**Finding a crystal with the right maximum zone-centre phonon frequency without LO shift among crystals that contain phosphorus**

Using PBE+D3(BJ) in CP2K 2026.2, we calculate the maximum zone-centre phonon frequency without LO shift of one candidate at a time, looking among 15 crystals that contain phosphorus for one that gives 409 cm⁻¹ within 10 cm⁻¹. The following table collects the mean nearest-neighbour distance of each candidate from earlier calculations.

| candidate | structure | mean nearest-neighbour distance (Å) |
|---|---|---|
| GaAlP2 | P-4m2 | 2.359 |
| In4Sb3P | P3m1 | 2.734 |
| ZnAlCuP2 | Pmmm | 2.441 |
| GaInP2 | R3m | 2.413 |
| Ga4As3P | P-43m | 2.417 |
| BP | zinc blende | 1.950 |
| In2PN | Pmn2_1 | 2.277 |
| Al4As3P | P-43m | 2.412 |
| In2PN | P-4m2 | 2.314 |
| In4As3P | P-43m | 2.610 |
| ZnHgPI | P3m1 | 2.556 |
| In2AsP | P-4m2 | 2.591 |
| Al2PN | Pmn2_1 | 2.014 |
| Cd2PCl | R3m | 2.547 |
| Al4As3P | Cm | 2.408 |

Among crystals that contain phosphorus, earlier results show that the maximum zone-centre phonon frequency without LO shift is mostly lower when the mean nearest-neighbour distance is larger. This guides our choice of candidate. To begin, we take GaInP2, which gives 354 cm⁻¹. We are below the target, so we go to In2PN (P-4m2), whose mean nearest-neighbour distance of 2.314 Å is smaller. This gives 431 cm⁻¹. If the mean nearest-neighbour distance and the result were linked by a straight line, the target would sit at about 2.342 Å. We choose GaAlP2, whose mean nearest-neighbour distance of 2.359 Å is closest, and get 442 cm⁻¹. This is a reminder that a rule of thumb can fail: GaAlP2 took us further from the target. The mean nearest-neighbour distance is not the only factor, so we keep searching. We are above the target, so we go to Al4As3P (Cm), whose mean nearest-neighbour distance of 2.408 Å is larger. This gives 418 cm⁻¹. This is within the tolerance of the target, so this crystal is the one we were looking for.